## Tuning the volume per atom of WS2 (P6_3/mmc) by biaxial strain in the (0001) plane

We look for the biaxial strain in the (0001) plane at which the volume per atom of WS2 (P6_3/mmc) reaches 17.853 Å³, within 0.040 Å³, using PBE+D3(BJ) in GPAW. The available settings are -0.8, 0, +0.8 and +1.6 %, and runs are limited to these.

First, at 0 %: 17.399 Å³. It is known that stretching a crystal usually gives it more volume. As the current value is too low, the search moves to +0.8 % and obtains 17.628 Å³. Linearly, the last two runs point to about +1.59 %. Running at +1.6 %, the nearest available, yields 17.864 Å³. The target of 17.853 Å³ is thus met within the tolerance after three runs.